This section determines, by PBEsol calculations in VASP 6.6.1, the share of As replaced by N for which the Debye temperature of GaAs (zinc blende) is 618 K, within 10 K. Results may be obtained at 0, 25, 50, 75 and 100 %, but not at intermediate or other settings.

The search begins at 75 %, where the result is 483 K.
Since the value is too low and its dependence on the setting is not yet known, a further run is made at 100 %. It gives 614 K.
This result lies within the tolerance, and the search ended.